For CaCN2 (R-3m), we want the share of Ca replaced by Mg that gives a density of 2.43 g/cm³ within 0.01 g/cm³. Calculations with LDA in GPAW settle this. Runs are possible only at the following settings: 0, 33.3, 66.7 and 100 %.

We start at 66.7 % and obtain 2.53 g/cm³. Too high so far, and with one point the direction is unknown. The run at 100 % gives 2.57 g/cm³. The result moved further from the target. Going the other way, to 33.3 %, gives 2.49 g/cm³. Still short of the target, so we move on to 0 %, which gives 2.43 g/cm³. This is within the tolerance, so the search ends here.